Which of the crystals of space group P3m1 that contain sulfur has the wanted formation energy

Goal: a formation energy of −0.8591 eV/atom, within 0.0300 eV/atom, among 10 crystals of space group P3m1 that contain sulfur. The formation energy comes from r2SCAN calculations in the unnamed plane-wave code, one candidate at a time. For all candidates the mean atomic mass is known in advance:

```
candidate	mean atomic mass (u)
Hg2SeS	128
MgZn2S3	42
Cd6TeSeS4	84
Cd6Te3Se2S	104
Cd4TeSe2S	96
Hg4TeSe2S	140
Cd3SeS2	80
ZnS	49
Zn4TeSe2S	72
Cd3SiS	79
```

Earlier results for crystals of space group P3m1 that contain sulfur show that those with a higher mean atomic mass mostly have a higher formation energy. This guides the choice of the next candidate.

The calculation for Hg2SeS, the first candidate, gives −0.2331 eV/atom. Above target. The next choice is Zn4TeSe2S, with a lower mean atomic mass of 72 u, giving −0.7679 eV/atom. Too high, so I pick ZnS, whose mean atomic mass is lower at 49 u. Its result is −0.9971 eV/atom. Summary after three runs: the search found no crystal. With −0.8591 eV/atom as the target, the search rule and the results in hand place the wanted mean atomic mass between 49 u and 72 u, and no remaining candidate has a value there. The closest result was −0.7679 eV/atom, for Zn4TeSe2S.